For Al5GaN6 (Cm), the minimum direct gap is to be brought to 3.565 eV within 0.007 eV by choosing the strain along [001] under uniaxial stress. Runs use PBE in Quantum ESPRESSO. The available settings are -1, 0, +1 and +2 %, and no others.

A first run is made at -1 %. It gives 3.593 eV. The first run used the setting at one end of the range, and its value was too high. Only settings on one side remain, so 0 % is next. It gives 3.568 eV. That is within the tolerance, so the search ends here.